Finding the share of Pb replaced by Cd that gives PbSe (rock salt) a chosen Debye temperature

At which share of Pb replaced by Cd does the Debye temperature of PbSe (rock salt) reach 233.5 K, within 2.0 K? Calculations with PBE in VASP answer this. Calculations can be run only at the settings 0, 25, 50, 75 and 100 %, so the answer has to be taken from among these values.

Starting at 50 %, the calculation gives 202.4 K.

With the result too low and only one point so far, a second run at 75 % is needed. It yields 217.1 K.

The last step went the right way but not far enough, so the next run is at 100 %, further on. It gives 233.4 K.

The target, 233.5 K, is reached within the tolerance, so the search ends.